### Screening crystals that contain aluminium for a desired transverse speed of sound

Which of 12 crystals that contain aluminium has a transverse speed of sound of 2.654 km/s, within 0.100 km/s? The transverse speed of sound is calculated with PBEsol in the unnamed code, one candidate at a time.

The table below lists the mean nearest-neighbour distance for each candidate, taken from earlier calculations.

```
candidate   structure  mean nearest-neighbour distance (Å)
Al4RuOs        Pmc2_1                                2.569
AlMo2B2          Cmmm                                2.123
AlInO3            R32                                1.973
Al2O3            R-3c                                1.861
AlAgRhRu        F-43m                                2.644
AlN          P6_3/mmc                                1.906
AlGa2In3P6       P3m1                                2.426
AlGaIn4As6         Cm                                2.514
Sc2AlRu        P4/mmm                                2.819
Al3GaIn2N6         P1                                1.941
Al2PtMo        P4/mmm                                2.665
Al2AsP         Pmn2_1                                2.389
```

For crystals that contain aluminium, previous results indicate that the transverse speed of sound is mostly lower where the mean nearest-neighbour distance is larger. Candidates are chosen accordingly.

For the first candidate, AlMo2B2, the transverse speed of sound is found to be 4.442 km/s. The value lies above the target. The next candidate has a larger mean nearest-neighbour distance: AlAgRhRu, at 2.644 Å, which gives 2.610 km/s. This matches the target of 2.654 km/s within the tolerance, so the search is complete.